Adjusting strain along [010] under uniaxial stress to obtain a given density for TiTa2Si6 (C222)

This section determines the strain along [010] under uniaxial stress at which TiTa2Si6 (C222) attains a density of 7.842 g/cm³, within 0.010 g/cm³, using LDA calculations carried out in SIESTA. Calculations are available at -3, -2, -1 and 0 % and at no other settings.

A first calculation is made at 0 % and returns 7.698 g/cm³. The value so far is too low. Since stretching a crystal usually lowers its density, the next setting is -2 %, which gives 7.810 g/cm³. The linear estimate from the last two runs is about -2.6 %, and the nearest available setting, -3 %, yields 7.867 g/cm³. Between -3 % and -2 %, two adjacent settings, the target of 7.842 g/cm³ is passed, but both results miss it by more than the tolerance. Of these, -3 % comes nearest, at 7.867 g/cm³. Linear interpolation places the target at about -2.6 %.

Each of the runs discussed so far appears in the table that follows, arranged in order of execution.

| strain (%) | density (g/cm³) |
|---|---|
| 0 | 7.698 |
| -2 | 7.810 |
| -3 | 7.867 |